**Screening crystals that contain titanium by effective electron mass**

Using VASP 6.6.1 with PBE+U, the effective electron mass is calculated for one candidate at a time, to find which of 10 crystals that contain titanium has a value of 0.472 mₑ, within 0.080 mₑ. For the relaxation of the crystal structures, PBE was used, a different method from the one behind these values. From previous calculations, the band gap is known for all of the candidates. These values are collected in the table.

| candidate | band gap (eV) |
|---|---|
| Ba2SrHfTi2O9 (Cmmm) | 2.6 |
| ZrHf2TiO8 (P2) | 3.3 |
| Ba3HfTi2O9 (P4mm) | 2.1 |
| TiMn2SnO6 (R3) | 1.9 |
| ZrTiMn2O6 (R3) | 2.8 |
| TiGe2O6 (C2) | 4.1 |
| Ba2SrHf2TiO9 (Cmmm) | 2.9 |
| BaSrZrTiO6 (Pmmm) | 2.6 |
| HfTiMn2O6 (R3) | 2.8 |
| Ti3GeO8 (Pmmm) | 1.6 |

The choice of candidates was guided by a trend seen in earlier results for crystals that contain titanium: those with a larger band gap mostly have a larger effective electron mass.

1. TiGe2O6 is calculated first, with a result of 1.192 mₑ.
2. This is too high, so the next candidate has a smaller band gap: Ba2SrHf2TiO9, with 2.9 eV. It gives 0.729 mₑ.
3. A linear estimate points to a band gap of about 2.2 eV. Among the remaining crystals, Ba3HfTi2O9 is closest (2.1 eV). For it, 0.752 mₑ is found.
4. Against the rule of thumb, Ba3HfTi2O9 gives a value further from the target. So the band gap is only a rough guide, and more candidates are tried. Since the result is above the target, a crystal with a smaller band gap is chosen next. This is TiMn2SnO6, whose band gap is 1.9 eV, and it gives 0.489 mₑ.

This result is close enough to the target of 0.472 mₑ, so the search ends with this crystal after four runs.